For MgCdSnO3 (P4mm), the mean nearest-neighbour distance depends on the pressure. The aim is a mean nearest-neighbour distance of 2.1155 Å, within 0.0008 Å. We calculate it with CHGNet 0.3.0+D3(BJ) in the chgnet package. The choice of setting is limited. A run can be made at 0, 2, 4 and 6 GPa only.

A first calculation at 0 GPa yields 2.1272 Å. The current value is too high. We recall that pressure usually brings the atoms closer together. This points to 4 GPa as the next setting, and the calculation gives 2.1151 Å. The result is close enough to 2.1155 Å. The search is complete after two runs. An interpolation between the runs places the exact value of 2.1155 Å at about 3.87 GPa.